# The thickness of a hydrogen-capped film with (111) faces at which Si (diamond) reaches a set ionisation energy

This section looks for the thickness of a hydrogen-capped film with (111) faces that gives Si (diamond) an ionisation energy of 5.18 eV, within 0.01 eV. All runs use HSE06@PBE in GPAW. Atomic positions and cells were relaxed beforehand with PBE. Calculations are available only at 9.5, 12.6, 15.8 and 18.9 Å.

The starting point is 15.8 Å. There the value is 5.07 eV. The result is too low. A single run cannot show the direction. The next run is at 18.9 Å, and it gives 5.05 eV.

The value moved away from the target. So the search turns to 12.6 Å, on the other side. The value there is 5.11 eV. The value moved toward the target but did not reach it. A run further on, at 9.5 Å, gives 5.17 eV. The tolerance is met. The search took four runs in total.

The runs described above are listed below in the order in which they were made.

| thickness (Å) | ionisation energy (eV) |
|---|---|
| 15.8 | 5.07 |
| 18.9 | 5.05 |
| 12.6 | 5.11 |
| 9.5 | 5.17 |